The pressure that gives Ru (hcp) a chosen c-axis Drude plasma energy

For Ru (hcp), the c-axis Drude plasma energy depends on pressure. The aim is a value of 9.77 eV, within 0.02 eV. The calculations are done with PBEsol in VASP 6.6.1. The settings at which a calculation may be performed are restricted to 0, 2.5, 5 and 10 GPa.

A first calculation at 0 GPa gives 9.59 eV.
The first value was too low. It came from a setting at the end of the range. Every other setting lies on the same side. We try 5 GPa and get 9.72 eV.
The last step went the right way but not far enough. So the next run is further on, at 10 GPa. It gives 9.83 eV.
The search ends without a match. 5 GPa and 10 GPa are neighbouring settings. Their results bracket 9.77 eV. Both miss the tolerance. 5 GPa comes closest, with 9.72 eV. Linear interpolation puts the target at about 7.3 GPa.

All runs are collected in the table below. The order is the order of calculation.

| pressure (GPa) | c-axis Drude plasma energy (eV) |
|---|---|
| 0 | 9.59 |
| 5 | 9.72 |
| 10 | 9.83 |